Using PBE in VASP, we look for the biaxial strain in the (001) plane that brings the density of Si2GeO6 (C2) to 2.99 g/cm³, within 0.01 g/cm³. The set of allowed settings is limited to -2, -1, 0, +1 and +2 %.

We start at 0 %. This gives 3.04 g/cm³. To correct a value that is too high, we use the fact that stretching a crystal usually lowers its density. This leads to +2 %, and the run gives 2.94 g/cm³. A linear estimate from the last two runs puts the target near +1.0 %. The nearest setting we can use is +1 %. It gives 2.99 g/cm³. That is close enough to 2.99 g/cm³, and no further runs are needed.